### Finding a target density among crystals of space group Pmmm

Goal: which of 12 crystals of space group Pmmm has a density of 10.9 g/cm³, within 0.2 g/cm³? Density calculated one candidate at a time, with PET-MAD-S 1.6 in UPET. Mean atomic mass for all candidates, known beforehand:

| candidate | mean atomic mass (u) |
|---|---|
| ZrHfNb2Si4 | 71.0 |
| HfZnCdPd | 115.7 |
| TiTaSi2 | 71.2 |
| Ti2NbRu4Mo | 86.1 |
| ZrTaSi2 | 82.1 |
| ZrHf3Si4 | 92.4 |
| CoNi3Si8 | 38.3 |
| KAlAgF5 | 33.6 |
| HfTaSi2 | 103.9 |
| AlAuPt10P2 | 159.8 |
| Hg4SeS3 | 122.2 |
| CdSiB4 | 30.6 |

Earlier results on crystals of space group Pmmm: mean atomic mass and density mostly rise together. A higher mean atomic mass usually means a higher density. This guides which candidate to try. Run 1 is Ti2NbRu4Mo. Its density comes out at 9.6 g/cm³. Under target, so higher mean atomic mass next. Candidate HfTaSi2, mean atomic mass 103.9 u. Result: 10.4 g/cm³. Linear estimate for mean atomic mass: 115.0 u. HfZnCdPd is closest among those left, with 115.7 u. Value 10.9 g/cm³. This crystal is the one we wanted. Search done after three runs.